The task: find among 14 crystals with the Heusler structure one whose maximum zone-centre phonon frequency without LO shift is 103 cm⁻¹, within 9 cm⁻¹. I worked through the candidates one at a time with r2SCAN in VASP 6.6.1.

Earlier calculations already give the volume per atom of each candidate, and I have collected them in the table below.

```
candidate,volume per atom (Å³)
MnAlCo2,11.3
VAlFe2,11.3
KAg2Sb,23.6
TiFe2Sn,13.5
MnPt2Sb,17.0
TaAlFe2,12.6
AlGaRu2,13.4
TiCo2Hg,13.6
Ba2AuAs,31.7
TiTaRu2,15.1
Mg2AuAs,18.5
MnNi2Sb,13.7
MgAlIr2,13.9
CuAg2Sn,17.5
```

Earlier results offer a useful hint for crystals with the Heusler structure. Those with a larger volume per atom mostly have a lower maximum zone-centre phonon frequency without LO shift, so I chose with that in mind.

The first candidate is TiTaRu2, and its maximum zone-centre phonon frequency without LO shift comes out as 223 cm⁻¹. Since the value is too high, I chose KAg2Sb, with a volume per atom of 23.6 Å³, which is larger. The result is 175 cm⁻¹. The result is above the target, so I picked Ba2AuAs, whose volume per atom is larger at 31.7 Å³. It gives 103 cm⁻¹. With this, the search is over: this crystal is the one I was after.